We look for the pressure that brings the minimum optical phonon frequency of YIr2Si2 (I4/mmm) to 120.10 cm⁻¹. A deviation of 0.40 cm⁻¹ is allowed. The method is LDA, in the unnamed plane-wave code. The available settings are 0, 3, 6 and 9 GPa, and no others.

First run: 0 GPa. Result: 111.41 cm⁻¹.

The first run sat at an end of the range. Its value was too low. So only the settings on one side are left. We try 3 GPa next and get 114.46 cm⁻¹.

A linear estimate from the last two runs gives about 8.5 GPa. The closest setting we can use is 9 GPa. The result is 120.36 cm⁻¹.

Result: 9 GPa gives 120.36 cm⁻¹. This is close enough to 120.10 cm⁻¹. In total, three runs were made.

The table below lists all runs in the order in which they were made.

| pressure (GPa) | min. optical phonon at Γ (cm⁻¹) |
|---|---|
| 0 | 111.41 |
| 3 | 114.46 |
| 9 | 120.36 |